Using LAK in VASP 6.6.1, the band gap is calculated for one candidate after another, in order to find which of 9 crystals of space group P4/mbm reaches 2.514 eV within 0.300 eV. All calculations use crystal structures that had previously been relaxed with PBE. The following table gives the mean atomic mass of all candidates, as known beforehand.

| candidate | mean atomic mass (u) |
|---|---|
| Sr2ZrHfO6 | 54.1 |
| LaB2C2 | 36.9 |
| RbScF4 | 34.4 |
| RbBF4 | 28.7 |
| RbAlF4 | 31.4 |
| CeB2C2 | 37.2 |
| Sc2Ni2Sn | 65.2 |
| RbTlF4 | 61.0 |
| Sr2ZrTiO6 | 41.0 |

The choice is guided by earlier results for crystals of space group P4/mbm: where the mean atomic mass is higher, the band gap mostly takes a smaller value. The first crystal calculated is Sc2Ni2Sn, with a result of 0.000 eV. To raise the result, the search moves to a lower mean atomic mass: Sr2ZrHfO6, with 54.1 u, gives 4.509 eV. The last two results, joined by a straight line, point to a mean atomic mass of about 59.0 u. The nearest candidate left is RbTlF4 (61.0 u), which gives 2.721 eV. This lies within the tolerance, and the crystal is accordingly the one sought.